Question: which of 13 crystals of space group Pmm2 has a minimum direct gap of 3.294 eV, within 0.090 eV? We calculate the minimum direct gap with LAK in VASP 6.6.1, one candidate at a time. Structure relaxation was done separately, with PBEsol.

Known beforehand, the mean atomic mass of the candidates:

```
candidate,mean atomic mass (u)
CaMgAsI,66.55
Nb2AuBiO6,68.78
Mg3HgTe3S,86.05
LiHf2InO6,57.47
LiHf2GaO6,52.96
KLiTa2O6,50.39
Sr2ZrTiO6,41.03
MgCdSeS,61.94
LiScHf2O6,50.49
SrSnS2,67.61
LaTaSn2O6,65.33
LiHf2AlO6,48.69
Ba2TiSnO6,53.72
```

In earlier results for crystals of space group Pmm2, mean atomic mass and minimum direct gap mostly move in opposite directions: a higher mean atomic mass, a smaller minimum direct gap. That tells us where to look.

Starting with LiScHf2O6, we get a minimum direct gap of 3.934 eV. The result is above the target, so we move to a higher mean atomic mass. LiHf2InO6 has 57.47 u and gives 2.896 eV. On a straight line through the last two points, the target needs a mean atomic mass of roughly 54.79 u. Nearest among those left: Ba2TiSnO6, at 53.72 u. It gives 3.340 eV. That matches the target of 3.294 eV, so this crystal is the one, found after three runs.